Question: which of the 14 crystals that contain oxygen has a longitudinal speed of sound of 4.621 km/s, within 0.090 km/s? I calculate the longitudinal speed of sound with SevenNet-l3i5 in SevenNet, one candidate at a time. Earlier calculations give the following volume per atom for the candidates:

<table>
<tr><th>candidate</th><th>structure</th><th>volume per atom (Å³)</th></tr>
<tr><td>In2GeSnO6</td><td>R3</td><td>13.3</td></tr>
<tr><td>Li6BiAsO8</td><td>P2</td><td>9.8</td></tr>
<tr><td>Sr3MgO</td><td>Pm-3m</td><td>31.1</td></tr>
<tr><td>LaTaSe2O2</td><td>R-3m</td><td>19.0</td></tr>
<tr><td>TaSbO5</td><td>P1</td><td>14.1</td></tr>
<tr><td>ScGaBi2O6</td><td>R3</td><td>13.2</td></tr>
<tr><td>CsAlSiO4</td><td>P1</td><td>16.9</td></tr>
<tr><td>SrTi2PbO6</td><td>Pmm2</td><td>14.0</td></tr>
<tr><td>CdAl2O4</td><td>Imma</td><td>11.0</td></tr>
<tr><td>Al3GaPb2O8</td><td>P1</td><td>15.0</td></tr>
<tr><td>ZnCdGe2O6</td><td>R3</td><td>11.1</td></tr>
<tr><td>LuScTi2O7</td><td>C2/m</td><td>13.9</td></tr>
<tr><td>K2NbBiO6</td><td>Fm-3m</td><td>14.3</td></tr>
<tr><td>SrCaMo2O8</td><td>I-4</td><td>14.5</td></tr>
</table>

Among crystals that contain oxygen, a larger volume per atom has mostly gone with a lower longitudinal speed of sound in earlier results, so I let the volume per atom guide my choice. I start with SrTi2PbO6: 4.182 km/s. Too low, so next a crystal with a smaller volume per atom: ZnCdGe2O6, at 11.1 Å³. It gives 5.146 km/s. A straight line through the last two results puts the target at a volume per atom of about 12.7 Å³. Of the candidates left, ScGaBi2O6 is nearest (13.2 Å³), and it gives 4.579 km/s. It matches 4.621 km/s within the tolerance, so this is the crystal I wanted.